Using CHGNet 0.3.0 in the chgnet package, we look for the thickness of a film with (10-10) faces at which the mean nearest-neighbour distance of NbN (NiAs type) equals 2.1836 Å to within 0.0030 Å. Keep in mind that calculations are available only at 5.1, 7.7, 10.2 and 12.8 Å, so the answer has to be one of these settings.

The calculation at 10.2 Å comes out at 2.1747 Å. Too low. To learn which direction helps, we make a second run at 12.8 Å and obtain 2.1834 Å. This meets the target of 2.1836 Å within the tolerance, so no further runs are needed.